**Locating a wanted formation energy among crystals of space group P-3m1**

The aim is to identify, among 9 crystals of space group P-3m1, one with a formation energy of -1.15 eV/atom within 0.04 eV/atom, and to this end the candidates are calculated one at a time with PBEsol in Quantum ESPRESSO. The mean nearest-neighbour distance of each candidate, known from earlier calculations, is listed in the following table.

\begin{tabular}{lr}
\hline
candidate & mean nearest-neighbour distance (Å) \\
\hline
Li2InRhO4 & 1.854 \\
TiAl2Ru3 & 2.576 \\
BaSr2Hg3 & 3.387 \\
ScAl2InO6 & 1.925 \\
Al3NiRh2 & 2.528 \\
Hg3Te2S & 2.880 \\
MgZn2P2 & 2.462 \\
Ti4Al2CN & 2.263 \\
Al3Co2Rh & 2.456 \\
\hline
\end{tabular}

Among crystals of space group P-3m1, a larger mean nearest-neighbour distance has mostly gone together with a higher formation energy in earlier results, which provides a guide for the search.

The first candidate is TiAl2Ru3, and its formation energy is calculated to be -0.72 eV/atom.

The result lies above the target, so the next candidate should have a smaller mean nearest-neighbour distance. This is Al3Co2Rh, whose mean nearest-neighbour distance is 2.456 Å, and it yields -0.73 eV/atom.

With the value too high, the next choice is ScAl2InO6, which has a smaller mean nearest-neighbour distance of 1.925 Å and gives -2.86 eV/atom.

The last two results, joined by a straight line, point to a mean nearest-neighbour distance of about 2.351 Å. The search therefore continues with Ti4Al2CN, whose mean nearest-neighbour distance of 2.263 Å is the closest among those left, and obtains -1.04 eV/atom.

Across the four runs carried out, no crystal met the requirement. The guiding rule and the values already obtained indicate that the desired mean nearest-neighbour distance should lie between 1.925 Å and 2.263 Å, and because none of the untried candidates falls inside these bounds, the search was brought to an end. The nearest value was found for Ti4Al2CN, namely -1.04 eV/atom.